# Finding the biaxial strain in the (100) plane that gives WMoSe4 (Pmma) the wanted volume per atom

Here's the question: at which biaxial strain in the (100) plane does the volume per atom of WMoSe4 (Pmma) reach 19.98 Å³, to within 0.07 Å³? We answer it with GFN1-xTB calculations in tblite 0.8.0. Our options for the calculation are -2, -1, 0, +1 and +2 %. Any answer has to be one of these.

First we try 0 %, which gives 19.33 Å³.

Here is the reasoning. The value is too low, and stretching a crystal usually gives it more volume. Following that, we pick +2 % and get 20.01 Å³.

That is within the tolerance, so we stop.

An interpolation between the runs gives about +1.91 % as the setting for exactly 19.98 Å³.